Using the unnamed code with HISS, we locate the biaxial strain in the (001) plane at which BaSr3O4 (Pm-3m) reaches a volume per atom of 17.547 Å³ to within 0.050 Å³. The available settings are limited to -2, -1, 0, +1 and +2 %.

The search begins at 0 %, which gives 18.058 Å³. The current value is too high. Since stretching a crystal usually gives it more volume, the next run uses -1 % and gives 17.812 Å³. From a straight line through the two most recent runs, the target lies at roughly -2.1 %. At -2 %, the closest available setting, we find 17.571 Å³. This satisfies the tolerance, and the search concludes.